Question: what thickness of a film with (0001) faces gives TaSi2 (P6_422) a surface energy of 2.603 J/m², within 0.002 J/m²? Runs at several settings with PBEsol in VASP 6.6.1 answer it. The available settings are 4.4, 6.6, 8.7 and 10.9 Å. Runs at other values are not possible.

A first calculation at 10.9 Å gives 2.619 J/m². First run: extreme setting, value too high. Only the settings on one side remain, so 8.7 Å comes next. Result: 2.603 J/m². With this, the target 2.603 J/m² is met within the tolerance. The search is complete.